The task is to find the biaxial strain in the (001) plane for which the density of Ge2Sn2Se3S (Pm) equals 5.58 g/cm³, allowing 0.01 g/cm³. Runs are done with r2SCAN+rVV10 in VASP. We are restricted to -3, -2, -1 and 0 %. Any other setting cannot be run.

First run at 0 %: 5.42 g/cm³. The result is too low, and stretching a crystal usually lowers its density. Moved to -2 % accordingly, which gives 5.59 g/cm³. Inside the tolerance, so search finished. Total: two runs.